## TaNbCo4 (F-43m): adjusting the strain along [001] under uniaxial stress to match a given density

In this exercise we ask at which strain along [001] under uniaxial stress the density of TaNbCo4 (F-43m) reaches 11.53 g/cm³, within 0.01 g/cm³. We answer it with PBEsol calculations in VASP 6.6.1. Keep in mind that results can be obtained for -1, 0, +1 and +2 % only, so those are the settings we can check.

As a starting point we take 0 %, which gives 11.58 g/cm³. So far the result is too high. Here it helps that stretching a crystal usually lowers its density. Following that, we move to +2 %, which gives 11.49 g/cm³.

A straight line through the last two runs reaches the target at about +1.1 %. The nearest available setting is +1 %, and it gives 11.54 g/cm³. That is within the tolerance of the target, so no further runs are needed.